### Finding a crystal with a required volume per atom among crystals of space group P4/mmm

Here we search 11 crystals of space group P4/mmm for one with a volume per atom of 26.36 Å³, accepting a deviation of 0.70 Å³. The calculations, made one candidate at a time, use PBE in VASP 6.6.1.

For every candidate the mean atomic mass is already known, as listed in the following table.

```
candidate  mean atomic mass (u)
In4O                       95.1
ZrOsP3                     74.9
Zn2GaO2                    46.5
Al4NiPt3                   94.0
CsAs2                      94.3
Zr2H3                      37.1
Ta3Br                     155.7
Sn2TeSe                   111.0
B3N2Cl                     16.0
Tl2F                      142.6
GaAs3                      73.6
```

For crystals of space group P4/mmm, earlier results suggest a simple rule: where the mean atomic mass is higher, the volume per atom is mostly larger as well. We let this rule guide the search.

Our starting candidate is Al4NiPt3, whose volume per atom is found to be 14.12 Å³. Since the value is too low, the next candidate should have a higher mean atomic mass. We take Tl2F (142.6 u) and find 43.92 Å³. The last two results define a straight line, which reaches the target at a mean atomic mass of approximately 114.0 u. The remaining candidate nearest to this is Sn2TeSe, with 111.0 u, and it gives 30.45 Å³. From a straight line through the last two results we estimate a mean atomic mass of about 101.4 u. The best match among the remaining crystals is In4O (95.1 u), for which we find 24.87 Å³. At this point the search has no crystal to propose. With 26.36 Å³ as the goal, the results so far and the rule we followed indicate a mean atomic mass between 95.1 u and 111.0 u for the wanted crystal. None of the remaining candidates has a value in that range. For reference, the closest result was that of In4O, at 24.87 Å³.